**Searching crystals that contain selenium for a given minimum direct gap**

To find a crystal with a minimum direct gap of 2.54 eV, within 0.09 eV, candidates from a set of 12 crystals that contain selenium are calculated one by one. The calculations use LAK in VASP. The crystal structures had been relaxed with PBEsol before these calculations were made.

The search uses the mean atomic mass of each candidate, already known and given in this table.

```
candidate	mean atomic mass (u)
Zn4SnSe2S3 (R3m)	63
Cd4TeSe2S (P3m1)	96
Zn4PbSe5 (R3m)	86
Mg2Zn3SeS4 (R3m)	45
ZnCd5SeS5 (P3m1)	72
GaInSe2 (I222)	86
Zn2SeS (P6_3mc)	60
Ge4Sn2Te3Se3 (Cm)	96
Cs2Pt3Se2S2 (Fmm2)	119
Zn5SeS4 (R3m)	53
Li4PbSe2I2 (P4/mmm)	72
Zn4Se3S (R3m)	66
```

Among crystals that contain selenium, earlier results suggest that the minimum direct gap mostly falls as the mean atomic mass rises. The search uses this to choose the next candidate.

First, Li4PbSe2I2 is calculated. Its minimum direct gap is 1.36 eV. The last result is too low, so a crystal with a lower mean atomic mass is next: Mg2Zn3SeS4, whose mean atomic mass is 45 u. It gives 2.77 eV. Drawing a straight line through the last two points gives a mean atomic mass of roughly 49 u for the target, and the nearest remaining candidate, Zn5SeS4 (53 u), yields 2.67 eV. By a linear estimate from the last two results, the target corresponds to a mean atomic mass near 63 u. The closest remaining candidate is Zn4SnSe2S3 (63 u), which yields 1.12 eV. A linear estimate from the last two results places the target near a mean atomic mass of 54 u. The closest remaining candidate is Zn2SeS, at 60 u. It gives 2.58 eV. This is the crystal that was looked for, found after five runs.